Among 10 crystals that contain oxygen, the aim is to find a crystal with a density of 6.98 g/cm³, within 0.20 g/cm³. The calculations use rev-vdW-DF2 in CP2K and treat one candidate at a time.

The mean atomic mass of each candidate is already known and is listed below.

| candidate | structure | mean atomic mass (u) |
|---|---|---|
| CaSb2O6 | P-31m | 42.18 |
| LuAgO2 | R-3m | 78.71 |
| WO3 | P4/nmm | 57.96 |
| PbSb2O6 | P-31m | 60.75 |
| HfO2 | P4_2/nmc | 70.16 |
| Cd4SiGeO8 | P2/m | 48.45 |
| SiO2 | rutile | 20.03 |
| Al2O3 | R-3c | 20.39 |
| SrTiO3 | I4/mcm | 36.70 |
| CaTiO3 | P4mm | 27.19 |

For crystals that contain oxygen, earlier results indicate that the mean atomic mass and the density tend to rise together: a higher mean atomic mass mostly means a higher density. The choice of candidates follows this.

HfO2 is calculated first. Its density is 10.71 g/cm³. This is too high, so a crystal with a lower mean atomic mass is next: SrTiO3, whose mean atomic mass is 36.70 u. It gives 5.03 g/cm³. The last two results, joined by a straight line, point to a mean atomic mass of about 48.19 u. Running Cd4SiGeO8 (48.45 u), the nearest remaining, gives 6.94 g/cm³. With this, the search has found the crystal it was looking for after three runs.